### In2Cu2TeS3 (C2): the pressure that gives the wanted density

At which pressure does the density of In2Cu2TeS3 (C2) come to 5.20 g/cm³, within 0.02 g/cm³? This is determined with HSE06 in VASP. Calculations are available for 0, 1, 2, 3 and 4 GPa only.

The search is started at 2 GPa, which gives 5.27 g/cm³. So far the value is too high. 1 GPa is tried next, since pressure raises the density. It gives 5.20 g/cm³. With this, the tolerance is satisfied. In total, two runs were made.